Which of 11 sheets that contain selenium had a minimum direct gap of 0.56 eV, within 0.05 eV? To find out, we calculated the minimum direct gap of one candidate at a time, using r2SCAN+D3(BJ) in the unnamed code.

The mean nearest-neighbour distance of each candidate was already known from earlier calculations. We listed these values in the table below.

```
candidate             form  mean nearest-neighbour distance (Å)
Bi2Sb2Te5Se       2 layers                                3.025
Ga3In3Te4Se2      2 layers                                2.611
W2MoSeS5          2 layers                                2.414
ScSbTe2Se         2 layers                                2.851
ZrHf2Se4S2        2 layers                                2.599
In2SeS            4 layers                                2.583
Mo5Te2Se8         2 layers                                2.547
SbSe2         single layer                                2.500
AlIn3Se4          2 layers                                2.539
PtSn2Se2S4        2 layers                                2.483
ZrSeS             2 layers                                2.605
```

We used a trend seen in earlier results for sheets that contain selenium: those with a larger mean nearest-neighbour distance mostly had a smaller minimum direct gap. This guided which candidate we picked.

Our first calculation was for Ga3In3Te4Se2, which gave 1.36 eV.

Since the value was too high, the next candidate needed a larger mean nearest-neighbour distance. We took ScSbTe2Se (2.851 Å), which gave 0.53 eV.

Since this matched the target of 0.56 eV closely enough, we had found the crystal we wanted.